## Finding the pressure that gives TaNbV2Si4 (Pmmm) the wanted mean nearest-neighbour distance

For TaNbV2Si4 (Pmmm), I'm looking for the pressure that gives a mean nearest-neighbour distance of 2.521 Å ± 0.002 Å, using PET-OMat-S in UPET. The runs are limited to the following settings: 0, 4, 8 and 12 GPa.

Run 1 at 0 GPa comes out at 2.555 Å. The value so far is too high. Since pressure usually brings the atoms closer together, the next run goes to 4 GPa, which gives 2.543 Å. Drawing a straight line through the last two results puts the target near 11.3 GPa. I ran the nearest setting, 12 GPa, and got 2.520 Å. Close enough to the target of 2.521 Å. Done after three runs.